### Finding the right pressure for a chosen density in KLaSn2O6 (P4/mmm)

Calculations with PBE, run in VASP 6.6.1, are used here to find the pressure that brings the density of KLaSn2O6 (P4/mmm) to 6.499 g/cm³ within 0.020 g/cm³. The search is confined to 0, 2.5, 5, 7.5 and 10 GPa, as these are the only settings at which runs can be made.

The search opens at 0 GPa, with a result of 6.118 g/cm³. The result so far is too low, and physics points the way: pressure raises the density. Moving accordingly to 5 GPa gives 6.321 g/cm³. Going by a straight line through the last two runs, the target should be near 9.4 GPa. The nearest setting, 10 GPa, produces 6.503 g/cm³. That is within the tolerance, so the search ends after three runs.